# Finding the pressure that gives NbV2WSi8 (Pmmm) a chosen lattice parameter b

At what pressure does the lattice parameter b of NbV2WSi8 (Pmmm) come to 6.3677 Å, give or take 0.0050 Å? This search answers the question with PET-OMat-S calculations run in UPET 0.3.1. Runs are available at 0, 2, 4 and 8 GPa and at no other settings.

Starting at 0 GPa, we get a result of 6.4194 Å.

The value obtained so far is too high. Since pressure usually shortens the lattice parameters, the next run uses 4 GPa, which gives 6.3703 Å.

That is within the tolerance, and the search stops here, after two runs in total.